**Search for a prescribed change in volume per atom among point defects in crystals that contain sulfur**

PBE+D3(BJ) calculations in VASP, one candidate at a time, are used to find which of 16 point defects in crystals that contain sulfur reaches a change in volume per atom of 2.8 % within 0.2 %.

Earlier calculations give the distance to the site's neighbours of each candidate:

| candidate | crystal structure | defect | mean distance to neighbours (Å) |
|---|---|---|---|
| NbSbS4 | P-6m2 | W-doped, cell of 24 atoms | 2.44 |
| MoTeS | P6_3mc | 12.5% N | 2.00 |
| Ga2SeS | P3m1 | Br-doped, cell of 48 atoms | 2.67 |
| NbWTeS3 | P3m1 | Sb-doped, cell of 24 atoms | 2.48 |
| MoS2 | P6_3/mmc | Bi-doped, +3.6% biaxial strain in the (0001) plane, cell of 24 atoms | 2.86 |
| Sn3Se4S2 | P3m1 | 25% Bi | 3.03 |
| Hg3SeS2 | C2 | P-doped, cell of 24 atoms | 2.43 |
| Sb2Te2S | P1 | Ge-doped, cell of 30 atoms | 2.46 |
| HfSeS | P3m1 | Te-doped, cell of 36 atoms | 2.87 |
| Nb2SeS3 | P3m1 | 25% Ta | 2.53 |
| W3Se2S4 | P3m1 | Cl-doped, cell of 36 atoms | 2.53 |
| Pt4Te3Se3S2 | P3m1 | Sb-doped, cell of 36 atoms | 2.62 |
| VS2 | CdI2 type | P-doped, cell of 27 atoms | 2.37 |
| NbMo3S8 | Pmm2 | Bi-doped, cell of 24 atoms | 2.64 |
| Mo4Se3S5 | Cm | 25% Sc | 2.56 |
| WMoS4 | P-6m2 | Fe-doped, +2% biaxial strain in the (0001) plane, cell of 24 atoms | 2.34 |

The choice is guided by earlier results for point defects in crystals that contain sulfur: those with a larger distance to the site's neighbours mostly have a larger change in volume per atom.

1. We start with Sb-doped Pt4Te3Se3S2, whose change in volume per atom comes out as -0.2 %.
2. Too low. A larger distance to the site's neighbours is needed, so Te-doped HfSeS (distance to the site's neighbours 2.87 Å) is calculated, giving 2.1 %.
3. A straight line through the last two results puts the target at a distance to the site's neighbours of about 2.95 Å. Of the remaining candidates, Sn3Se4S2 with 25% Bi (3.03 Å) comes nearest and gives 2.9 %.

This is the crystal sought, found after three runs.